**Finding a suitable band gap among crystals that contain aluminium**

We ask which of 12 crystals that contain aluminium has a band gap of 1.4 eV, within 0.1 eV. The band gap is calculated with LDA in GPAW, one candidate at a time. The structures used here had previously been relaxed with PBEsol.

The table below lists the mean atomic mass of each candidate, which is already known.

| candidate | mean atomic mass (u) |
|---|---|
| InAlN2 (P3m1) | 42 |
| TaAlPb2O6 (P4/mmm) | 72 |
| Li4TaAlO6 (Amm2) | 28 |
| AlPd2Ge (C222) | 78 |
| GaAlSb2 (C222) | 85 |
| AlGa2In3As6 (C222) | 80 |
| AlFe2Ir (P4/mmm) | 83 |
| ScAl3N4 (P3m1) | 23 |
| Al2O3 (Pbcn) | 20 |
| AlGaIn2O6 (P-6m2) | 42 |
| AlGa2P3 (P3m1) | 43 |
| Al3GaAs2P2 (Pm) | 45 |

Among crystals that contain aluminium, a higher mean atomic mass has mostly gone together with a smaller band gap in earlier results, and the search makes use of this. Starting with Al2O3, we obtain a band gap of 5.6 eV. Being above the target, this result leads us to AlFe2Ir, which has a higher mean atomic mass of 83 u. The calculation returns 0.0 eV. From a linear estimate based on the last two results, the target should lie at a mean atomic mass near 67 u. The nearest remaining candidate, TaAlPb2O6 at 72 u, gives 1.4 eV. Since this result falls within the tolerance, this is the crystal that was sought, found after three runs.